### Longitudinal speed of sound of In4BP5 (Cm) versus share of In replaced by Al: search for a target value

The aim is to find the share of In replaced by Al at which the longitudinal speed of sound of In4BP5 (Cm) reaches 7.8 km/s, within 0.1 km/s. Calculations with SevenNet-0 in SevenNet are used. The available settings are limited to 25, 50, 75 and 100 %.

The first run, at 25 %, gives 5.1 km/s. With the value of the first run too low at the extreme setting, the search can proceed in one direction only. It continues with 50 %, giving 5.8 km/s. The change went the right way but fell short, so the next run is at 75 %, giving 6.6 km/s. The last step went the right way but not far enough, so 100 % is next. It gives 7.8 km/s. This lies within the tolerance, and the search is complete.

The runs, listed in the order in which they were made:

<table>
<tr><th>share replaced (%)</th><th>longitudinal speed of sound (km/s)</th></tr>
<tr><td>25</td><td>5.1</td></tr>
<tr><td>50</td><td>5.8</td></tr>
<tr><td>75</td><td>6.6</td></tr>
<tr><td>100</td><td>7.8</td></tr>
</table>